**Searching crystals of four elements for a target effective electron mass**

Which of 11 crystals of four elements had an effective electron mass of 0.611 mₑ, within 0.020 mₑ? To find out, we calculated the effective electron mass of one candidate at a time, using PBEsol in VASP 6.6.1. The band gap of each candidate was already known from earlier calculations. We listed these values in the table below.

| candidate | structure | band gap (eV) |
|---|---|---|
| Y2ScInN4 | P4mm | 0.330 |
| ZrSi3Ge2O12 | P1 | 4.295 |
| Sr6GeCO2 | Imm2 | 0.672 |
| Cs2GePbI6 | Fm-3m | 0.740 |
| LuMgScO4 | I4mm | 2.664 |
| BeAg2SiS4 | C2 | 1.134 |
| Mg2Hg2OF6 | Pmmn | 1.941 |
| NaLi2CuO2 | I4mm | 2.357 |
| YSc2InO6 | R32 | 2.165 |
| KYCd2Cl8 | Cm | 3.028 |
| GaInTeS2 | Imm2 | 1.724 |

From earlier results we knew that, for crystals of four elements, the effective electron mass mostly rose with the band gap. So when we needed a larger effective electron mass, we looked at candidates with a larger band gap.

We began with BeAg2SiS4 and obtained an effective electron mass of 0.346 mₑ. Since the value was too low, the next candidate needed a larger band gap. We took Mg2Hg2OF6 (1.941 eV), which gave 0.557 mₑ. A straight line through the last two results put the target at a band gap of about 2.148 eV. Of the candidates left, YSc2InO6 came nearest (2.165 eV), and it gave 0.415 mₑ. Here the rule of thumb failed: the result for YSc2InO6 was further from the target than before. Other things besides the band gap played a part, so we went on. We were below the target. Following the rule of thumb, we tried KYCd2Cl8, whose band gap of 3.028 eV is larger. The result was 0.516 mₑ. Using a linear estimate from the last two results, we expected the target at a band gap of about 3.840 eV. Among the remaining candidates, ZrSi3Ge2O12 was nearest, at 4.295 eV. It gave 0.605 mₑ. This was the crystal we had been looking for, so the search stopped here.